For YScGaAu (P-43m), the biaxial strain in the (001) plane yielding a density of 8.192 g/cm³ to within 0.007 g/cm³ is sought. PBEsol calculations with VASP 6.6.1 are used for this purpose. Only the settings -1.6, -0.8, 0, +0.8 and +1.6 % were accessible to the calculations.

At 0 %, a value of 8.114 g/cm³ is obtained.

Because stretching a crystal usually lowers its density and the current value was too low, -1.6 % was chosen for the next run, giving 8.189 g/cm³. The result falls within the tolerance, and the search was terminated at this point.